### Uniaxial stress of Ti3PdSi4 (Pc) as a function of strain along [010] under uniaxial stress

This section finds, by PBE calculations in GPAW, the strain along [010] under uniaxial stress at which the uniaxial stress of Ti3PdSi4 (Pc) comes within 0.1 GPa of 0.7 GPa. Calculations are available only at -2, -1, +1 and +2 %.

An initial calculation at -2 % gives -1.0 GPa.

The result is too low. The next setting, +1 %, was taken on the side indicated by the fact that more stretching needs more tensile stress. It gave 0.7 GPa.

This satisfies the tolerance for the target value 0.7 GPa, and the search ends after two runs.